Task: among 8 crystals that contain antimony, identify one whose effective electron mass is 0.313 mₑ to within 0.010 mₑ. The effective electron mass is obtained with r2SCAN+D3(BJ) calculations in the unnamed code, one crystal at a time.

For reference, earlier calculations provide the band gap of every candidate:

| candidate | band gap (eV) |
|---|---|
| MgBiSbO6 (P4_2nm) | 0.8 |
| Ta3SbO10 (Pmm2) | 2.1 |
| Mg2BiSb3O12 (Cmm2) | 1.2 |
| AlGa2In3Sb6 (C2) | 0.4 |
| BiSbTe3 (Cm) | 0.5 |
| LuSbO4 (I4_1/a) | 3.1 |
| BiSb3Te2Se4 (Cm) | 0.5 |
| Bi4Sb2Te9 (C2/m) | 0.6 |

Earlier results suggest that, for crystals that contain antimony, a larger band gap usually comes with a larger effective electron mass, so we choose accordingly.

We begin with Ta3SbO10, which gives 0.581 mₑ. The value is too high. Moving to a smaller band gap, Bi4Sb2Te9 (0.6 eV) gives 0.125 mₑ. From the last two results, a straight line places the target at about 1.2 eV in band gap. We take Mg2BiSb3O12 (1.2 eV) and obtain 0.309 mₑ. That is close enough to the target, so this crystal is the answer.